### Controlling the band gap of TiSiC2 (P3m1) through the biaxial strain in the (0001) plane

To locate the biaxial strain in the (0001) plane giving a band gap of 1.81 eV (within 0.01 eV) for TiSiC2 (P3m1), a series of HSE06 calculations was run in Quantum ESPRESSO 7.5. These calculations were performed on structures previously relaxed with PBEsol. The grid of settings comprised -0.75, 0, +0.75 and +1.5 % only.

The first run, at 0 %, gave 1.73 eV.
The result fell short of the target. With only one point available, the direction of change was unknown, and a further run at +0.75 % gave 1.76 eV.
The straight line through the previous two runs crossed the target at about +2.00 %. At +1.5 %, the setting nearest to this, the value was 1.81 eV.
The result met the target of 1.81 eV within the tolerance, so no further runs were made.